Finding the strain along the line at right angles to a shortest lattice vector under uniaxial stress that gives PbIF (single layer) a set film height

Task: find the strain along the line at right angles to a shortest lattice vector under uniaxial stress at which the film height of PbIF (single layer) reaches 6.216 Å within 0.005 Å, using SevenNet-0 calculations in SevenNet. Runs are possible only at -1, 0, +1 and +2 %.

Start at 0 %, which gives 6.251 Å. This is too high. To find the direction, a second run at +1 % gives 6.217 Å. This lies within the tolerance. Done after two runs.